**Which of the crystals of space group Pmmm has the wanted formation energy**

The search covers 13 crystals of space group Pmmm and seeks a formation energy of -0.7367 eV/atom, within 0.1000 eV/atom. Each step is one r2SCAN calculation in VASP 6.6.1. Earlier calculations give the mean nearest-neighbour distance of each candidate:

| candidate | mean nearest-neighbour distance (Å) |
|---|---|
| MgZn3O4 | 2.12 |
| SnPb3Te2Se2 | 3.15 |
| TaNbO4 | 2.01 |
| HfTi2MoO8 | 1.99 |
| SrCaTiSnO6 | 2.12 |
| Na3InSe2 | 2.77 |
| CsSnI2Br | 3.27 |
| LiLaCdSbAs | 2.89 |
| HfTaNb2O8 | 2.03 |
| Sn4SeS3 | 2.91 |
| MgZnCu2O4 | 2.09 |
| Hf2TiTaSi4 | 2.62 |
| Sn3Pb3Te5S | 3.14 |

In earlier results for crystals of space group Pmmm, mean nearest-neighbour distances and formation energies mostly rise together. A larger mean nearest-neighbour distance thus suggests a higher formation energy.

Sn4SeS3 is calculated first and gives -0.3921 eV/atom. Since the value is too high, the next candidate has a smaller mean nearest-neighbour distance: Na3InSe2, with 2.77 Å. Result: -0.7471 eV/atom. This crystal meets the target -0.7367 eV/atom, and the search ends.